## Searching among crystals of space group P4/mmm for a wanted formation energy

This section searches 11 crystals of space group P4/mmm for one with a formation energy of -2.6669 eV/atom. A deviation of 0.0900 eV/atom is allowed. Each candidate is calculated separately with PBEsol in VASP.

The mean atomic mass does not need to be calculated. The table lists it for every candidate.

```
candidate   mean atomic mass (u)
Y3Zn2Ag                     84.2
Y2ZnPdSn4                  103.1
ZrZn2In                     84.2
Sr6GeSN2                    65.8
Ca2TaFeO6                   41.3
HfNiGe5                     85.8
ZrTaB2                      73.4
Eu4AgAuGe2                 132.2
Rb2Sn2O5                    54.3
Y8Te3SO8                    62.7
K4HI3                       67.3
```

Among crystals of space group P4/mmm, a higher mean atomic mass mostly goes with a higher formation energy. This is known from earlier results. It helps us choose the next candidate.

The first candidate is Sr6GeSN2. Its formation energy comes out as -0.8611 eV/atom.

This is too high. The next choice is Rb2Sn2O5, which has a lower mean atomic mass of 54.3 u. Its result is -1.5515 eV/atom.

The value lies above the target. A crystal with a lower mean atomic mass is therefore next. This is Ca2TaFeO6, at 41.3 u. The result is -2.6275 eV/atom.

This crystal meets the target. No further candidates need to be checked.